## A worked search: Young's modulus across crystals that contain nitrogen

In this example we search 15 crystals that contain nitrogen for one with a Young's modulus of 67.3 GPa, within 10.0 GPa. Each candidate's Young's modulus is calculated in turn with PET-OMat-S in UPET 0.3.1.

From earlier calculations we already know the formation energy of each candidate:

| candidate | formation energy (eV/atom) |
|---|---|
| TiTa5C2N4 (Cm) | −0.9416 |
| CdGeN2 (P3m1) | 0.2816 |
| TiTaNb5N7 (I4mm) | −1.0892 |
| In3AsPN (P3m1) | 0.0271 |
| TiCrWN3 (P-3m1) | −0.7172 |
| YAl7N8 (P4/mmm) | −1.1522 |
| YZnSiN3 (Cc) | −1.0775 |
| Ti2InCN2 (Cm) | −0.6326 |
| Cr5W2N7 (P-6m2) | −0.4647 |
| Sc7InN8 (C2/m) | −1.6806 |
| Zr5CrN6 (Pmmm) | −1.5507 |
| Al2Ga3P4N (R3m) | −0.4181 |
| ZrHfNbN3 (P3m1) | −1.5370 |
| Zr3HfN4 (R-3m) | −1.8195 |
| Zr3Ta2CN4 (Amm2) | −1.1003 |

We can use earlier results for crystals that contain nitrogen here: those with a higher formation energy mostly have a lower Young's modulus, so this guides the choice. We begin with Al2Ga3P4N, which gives a Young's modulus of 117.2 GPa. We are above the target, so we go to In3AsPN, whose formation energy is higher at 0.0271 eV/atom. This gives 70.6 GPa. This lies within the tolerance, so we have found our crystal after two runs.